For Si3Ge (P3m1), I searched for the biaxial strain in the (10-10) plane that sets its mean nearest-neighbour distance to 2.3820 Å, within 0.0020 Å, using Tersoff in LAMMPS. I could only run the calculations at -2, -1, 0, +1 and +2 %, so the answer has to come from those settings.

The first calculation, at 0 %, comes out at 2.3640 Å.

So far the value was too low. It is well established that stretching a crystal usually moves its atoms apart, so the next setting to try was +1 %, and it gave 2.3735 Å.

The linear estimate from the last two runs is about +1.9 %. The nearest setting I can use is +2 %, which gives 2.3812 Å.

This is within the tolerance, so the search is over.

Laid out in one place, and in the order in which they were made, the runs look like this.

```
strain (%)  mean nearest-neighbour distance (Å)
0                                        2.3640
1                                        2.3735
2                                        2.3812
```